Using PBE in Quantum ESPRESSO, I searched for the biaxial strain in the (001) plane at which the calculated in-plane stress of BaCaTi2O6 (P4mm) equals 1.73 GPa to within 0.40 GPa. Calculations can be carried out only at the following settings: -3, -1.5, +1.5 and +3 %.

I started the search at -3 %, which gave -3.46 GPa. The value obtained so far was too low. Since more stretching needs more tensile stress, I chose +1.5 % as the next setting, which gave 1.75 GPa. This lies within the tolerance around the target of 1.73 GPa, so I ended the search after two runs. From the runs performed, I estimate that exactly 1.73 GPa corresponds to about +1.48 %.